The task is to find the pressure at which CaOsSeO2 (P4/mmm) has a lattice parameter a of 3.8555 Å. A result within 0.0030 Å counts. We use PBE in SIESTA. The answer must come from the settings we can actually run. Those are 0, 3, 6, 9 and 12 GPa, and only those.

The first run is at 0 GPa. It gives 3.8892 Å. We are too high at the moment. Recall that pressure usually shortens the lattice parameters. This points us to 3 GPa, which gives 3.8711 Å. Fit a straight line to the last two points. The target falls at roughly 5.6 GPa. So we run at 6 GPa, the nearest setting. We get 3.8551 Å. This is within the tolerance, and the search ends. In total we made three runs.